Question: at what biaxial strain in the (0001) plane is the mean nearest-neighbour distance of SiO2 (P6_222) equal to 1.629 Å, within 0.001 Å? Method: PBE calculations with VASP. The choice is limited to 0, +1, +2 and +3 %, the only settings at which runs can be made.

The search begins at 0 %, which gives 1.623 Å.

So far the result is too low. We know that stretching a crystal usually moves its atoms apart, so we move to +2 % and get 1.629 Å. This is within the tolerance, so the search stops here.